I want to know at which thickness of a hydrogen-capped film with (001) faces the minimum direct gap of Sn (diamond) comes to 1.562 eV, within 0.060 eV. To find out, I run revPBE calculations in SIESTA. I can only run the calculation at the following settings: 5, 6.6, 8.3 and 10 Å.

A run at 8.3 Å comes first, and it yields 0.718 eV.

The value so far is too low, but I do not yet know which way to go. A second run at 5 Å gives 1.595 eV.

That is close enough to the target of 1.562 eV, and I stop after two runs.